## Finding a crystal with a set surface energy among films that contain indium

To find which of 11 films that contain indium reaches a surface energy of 1.3 J/m² within 0.1 J/m², we ran PET-OMat-S calculations in UPET, one candidate at a time. From earlier calculations we had the following values of mean nearest-neighbour distance for the candidates.

```
candidate          crystal structure    film  mean nearest-neighbour distance (Å)
AlInS3(11-20)                    R3c   6.4 Å                                 2.35
In2CS(11-20)                     R3m   9.6 Å                                 2.27
GaIn2SbAs2(11-20)               P3m1   4.3 Å                                 2.58
Al3InN4(11-20)                  P3m1   6.4 Å                                 1.87
Ta4InTe4Se4(001)               F-43m   5.6 Å                                 2.65
GaInP2(11-20)                   P3m1   4.0 Å                                 2.37
Al4InAs2P3(010)                   Cm   6.0 Å                                 2.40
KInTe2(101)                   I4/mcm   5.7 Å                                 3.03
Y2ScInN4(100)                 I4/mmm   9.5 Å                                 2.28
Na2InCuP2(001)                 P-4m2  14.2 Å                                 2.74
SrIn2Pt(001)                    Cmcm   4.0 Å                                 2.89
```

Earlier results for films that contain indium showed that those with a larger mean nearest-neighbour distance mostly have a lower surface energy. This guided the choice of candidates. First calculated was Na2InCuP2(001), with a surface energy of 0.2 J/m². This was too low, so a crystal with a smaller mean nearest-neighbour distance came next: In2CS(11-20), whose mean nearest-neighbour distance is 2.27 Å. It gave 0.7 J/m². The result fell short of the target, so we went to Al3InN4(11-20), whose mean nearest-neighbour distance of 1.87 Å is smaller. It gave 1.6 J/m². No crystal was found. The rule used for the search, together with the results up to that point, placed the required mean nearest-neighbour distance between 1.87 Å and 2.27 Å. None of the remaining candidates had a value there. Of the crystals computed, Al3InN4(11-20) came closest, with 1.6 J/m².